The aim here is to find the share of N replaced by P that gives BN (P6_3/mmc) a lattice parameter a of 3.23 Å, within 0.04 Å. I ran the calculations with r2SCAN+rVV10 in the unnamed code. The settings are limited to 0, 66.7, 83.3 and 100 %, so any run has to use one of them.

My first run was at 83.3 %. It gave 3.10 Å. The value is too low, and one run alone does not show the direction. A second run at 0 % gave 2.50 Å. Wrong direction. On the other side, at 100 %, I got 3.20 Å. Since this lies within the tolerance, no further runs were needed. The search took three runs in total.